Finding the biaxial strain in the (001) plane that gives Ba2SnPbO6 (P4/mmm) a chosen mean nearest-neighbour distance

We ask at which biaxial strain in the (001) plane the mean nearest-neighbour distance of Ba2SnPbO6 (P4/mmm) reaches 2.2778 Å, within 0.0009 Å, and answer with SevenNet-l3i5 calculations in SevenNet. The answer has to come from a fixed set of settings, because runs are possible only at -1, -0.5, 0, +0.5 and +1 %.

We start with -1 % and obtain 2.2731 Å.

The last value is too low, and stretching a crystal usually moves its atoms apart. So we step to -0.5 %, where the calculation returns 2.2773 Å.

This is within the tolerance, so the search stops here.